For LaNi5 (P6/mmm), the question is which biaxial strain in the (0001) plane gives an in-plane stress of 2.65 GPa, with a tolerance of 0.30 GPa. The runs use LDA in CP2K 2026.2. Calculations are available only at -1, -0.5, +0.5 and +1 %.

The search begins at -0.5 %, which gives -1.48 GPa.

The value found up to this point is too low. More stretching needs more tensile stress, so the search moves to +1 %, where the result is 2.71 GPa.

Since the value is now within the tolerance, no further runs are needed. The search took two runs in all.

By interpolation between the runs, the setting for exactly 2.65 GPa is about +0.979 %.